Screening crystals of space group Fm-3m that contain oxygen for a given density

To find a density of 6.63 g/cm³, within 0.09 g/cm³, among 11 crystals of space group Fm-3m that contain oxygen, I ran PBEsol calculations in VASP for one candidate after another.

Each candidate's mean atomic mass, which was available beforehand, is given below.

| candidate | mean atomic mass (u) |
|---|---|
| Pr2TiCoO6 | 48.5 |
| BaLaFe2O6 | 48.4 |
| BaCaTi2O6 | 36.9 |
| La2ScGaO6 | 48.8 |
| Ba2ZrPdO6 | 56.8 |
| BaCaZr2O6 | 45.6 |
| SrFe2SnO6 | 41.4 |
| Sr2HgOsO6 | 66.2 |
| Ba2TiPbO6 | 62.6 |
| Rb2NbBiO6 | 56.9 |
| BaCaHf2O6 | 63.0 |

The choice of the next candidate is guided by earlier results for crystals of space group Fm-3m that contain oxygen, in which a higher mean atomic mass mostly coincided with a higher density. The first candidate is BaCaZr2O6, with a calculated density of 5.30 g/cm³. The value is too low. Moving to a higher mean atomic mass, the next candidate was BaCaHf2O6, with 63.0 u, and it gave 7.53 g/cm³. Draw a straight line through the last two points. It reaches the target at a mean atomic mass of roughly 56.0 u. Ba2ZrPdO6, at 56.8 u, is the closest match left. It gives 7.01 g/cm³. A linear estimate from the last two results points to a mean atomic mass near 52.3 u. The closest remaining candidate is La2ScGaO6, at 48.8 u, which gives 6.62 g/cm³. With this result, the crystal sought has been found, after four runs.